Aim: find the biaxial strain in the (001) plane at which the effective electron mass of Na2La2Si3O10 (I4/mmm) reaches 1.144 mₑ, within 0.009 mₑ. Calculations with r2SCAN in VASP answer this. The choice of setting is limited to -2.4, -1.6, -0.8 and 0 %.

The search starts at 0 %. The result is 1.216 mₑ.

The value from the first run is too high. That run used an extreme setting, so only one direction is left. We take −0.8 % next. The result is 1.160 mₑ.

Not far enough yet. Going further, to −2.4 %, gives 1.072 mₑ.

The target lies between the results at −2.4 % and −0.8 %. The next run is at −1.6 %, between them. It gives 1.115 mₑ.

The target 1.144 mₑ falls between two neighbouring settings, −1.6 % and −0.8 %. Neither result is within the tolerance. The search stops here. The nearest result comes from −0.8 % and is 1.160 mₑ. Interpolating linearly, the target would be reached at about −1.08 %.

The runs are collected in the table below. The order is that of execution.

| strain (%) | electron mass (mₑ) |
|---|---|
| 0 | 1.216 |
| −0.8 | 1.160 |
| −2.4 | 1.072 |
| −1.6 | 1.115 |